Using PET-OMat-S in UPET, we searched for the biaxial strain in the (0001) plane that brings the volume per atom of NbMnSi (P-62m) to 14.220 Å³, with a tolerance of 0.040 Å³. Our runs are restricted to -3, -1.5, 0, +1.5 and +3 %, which means any answer must come from among these points.

At 0 %, the first calculation returned 14.033 Å³.

The value obtained so far was too low, and since stretching a crystal usually gives it more volume, the search moved to +1.5 %, which gave 14.213 Å³.

That is close enough to the target of 14.220 Å³, and no further runs were needed.